**Screening crystals that contain antimony for a target effective hole mass**

Which of 12 crystals that contain antimony has an effective hole mass of 0.11 mₑ, within 0.02 mₑ? The effective hole mass is calculated for one candidate at a time with r2SCAN+D3(BJ) in VASP. From earlier calculations, the minimum direct gap of every candidate is already known, as listed below.

```
candidate    structure  minimum direct gap (eV)
Sb4Se3S3          P2/m                     0.32
SbSBr             Pnma                     2.12
BiSbTe2Se          R3m                     0.35
GaAlSb2             Cm                     0.76
ScSbTe2Se       P2_1/m                     1.13
AlSbAs2         Pmn2_1                     1.12
Sb4Se3S3        Pmn2_1                     1.31
Al4GaSb2As3      I-4m2                     1.04
Bi3SbTe6            Cm                     0.57
BiSbTe3           P2/m                     0.47
Al3SbAs2          P3m1                     0.83
BiSb3Te5Se         R3m                     0.30
```

In earlier results for crystals that contain antimony, those with a larger minimum direct gap were mostly the ones with a larger effective hole mass. This is used to pick the next candidate.

The search begins with Sb4Se3S3 (P2/m), which gives 0.46 mₑ. With the value above the target, BiSb3Te5Se is tried next for its smaller minimum direct gap of 0.30 eV. The result is 0.11 mₑ. This is the crystal that was looked for, and the search ends here.